**Finding a wanted effective electron mass among crystals of three elements**

Find one of 11 crystals of three elements whose effective electron mass is 0.38 mₑ, within 0.03 mₑ. You compute the candidates one after another using r2SCAN+D3(BJ) in GPAW 26.7.0. The structures come from an earlier relaxation with PBE+D3(BJ), not with the method used here. We start from known values. The next table gives the minimum direct gap of each candidate from earlier work.

| candidate | minimum direct gap (eV) |
|---|---|
| BiIO (P4/nmm) | 2.188 |
| BiClO (P4/nmm) | 3.385 |
| CdHgCl4 (P-4m2) | 2.441 |
| GaInSe2 (C2/m) | 1.164 |
| In2SeS (P-3m1) | 0.967 |
| CdSn3O4 (P4mm) | 1.393 |
| MgSnO2 (P4mm) | 2.349 |
| Na3HI2 (P4/mmm) | 4.478 |
| Cs3HI2 (P4/mmm) | 3.367 |
| BiBrO (P4/nmm) | 2.744 |
| GaInSe2 (Pm) | 0.855 |

We pick candidates with a simple rule that holds for crystals of three elements: a larger minimum direct gap usually comes with a larger effective electron mass.

Cs3HI2 comes first, with an effective electron mass of 0.80 mₑ. Too high, so you choose GaInSe2 (C2/m), whose minimum direct gap is smaller at 1.164 eV. The calculation gives 0.21 mₑ. The last two points suggest, on a straight line, a minimum direct gap of roughly 1.799 eV. Among the remaining crystals BiIO is closest, at 2.188 eV. Its result is 0.30 mₑ. To raise the value, you take CdHgCl4, with a larger minimum direct gap (2.441 eV), and obtain 0.33 mₑ. Joining the last two results by a straight line, you expect the target at a minimum direct gap of about 2.863 eV. You pick BiBrO, at 2.744 eV, and get 0.38 mₑ. The value is close enough to 0.38 mₑ, so this crystal is the answer.